For PdPt3Si3Ge (Pm), the question is which biaxial strain in the (010) plane gives a mean nearest-neighbour distance of 2.468 Å, within 0.002 Å. Calculations with PBE, run in VASP, are used to answer it. For this question, results exist at -3, -1.5, 0, +1.5 and +3 % only.

A first calculation at -1.5 % yields 2.444 Å. Because stretching a crystal usually moves its atoms apart, a result that is too low tells us which side to search on. The next run uses +1.5 % and gives 2.461 Å. A linear estimate from the last two results puts the target near +2.7 %. We run the closest available setting, +3 %, and obtain 2.468 Å. This is close enough to 2.468 Å to stop, after three runs in total.

For reference, the runs described in this section are listed below in the order they were performed.

```
strain (%)  mean nearest-neighbour distance (Å)
-1.5                                      2.444
1.5                                       2.461
3                                         2.468
```